Searching crystals that contain chlorine for a wanted maximum zone-centre phonon frequency without LO shift

I looked for a crystal among 11 crystals that contain chlorine with a maximum zone-centre phonon frequency without LO shift of 1013.0 cm⁻¹ within 30.0 cm⁻¹, calculating one candidate at a time with PBE in VASP. Earlier calculations already give the mean nearest-neighbour distance of every candidate. They are listed below.

```
candidate          mean nearest-neighbour distance (Å)
AuCl (P6_3/mmc)                                 2.4786
LiAuCl2 (P3m1)                                  2.3792
Cd2BiCl (P-6m2)                                 2.9248
NaAu2Br2Cl (P3m1)                               2.8042
Na3CuCl4 (P-43m)                                2.4956
Na3LiCl4 (P-43m)                                2.5279
LiAgCl2 (P4/mmm)                                2.7328
Na4BrCl3 (I4/mmm)                               2.8513
YBe2N2Cl (P-6m2)                                2.0123
Bi4PClO4 (C2/m)                                 2.4049
KClO4 (F-43m)                                   1.7549
```

In earlier results for crystals that contain chlorine, the maximum zone-centre phonon frequency without LO shift was mostly lower where the mean nearest-neighbour distance was larger. I took this as the guide for the search. First candidate: LiAuCl2, giving 333.0 cm⁻¹. Too low. I moved to a smaller mean nearest-neighbour distance with KClO4 (1.7549 Å), which gives 1015.7 cm⁻¹. This is the crystal I was looking for, so the search ends here.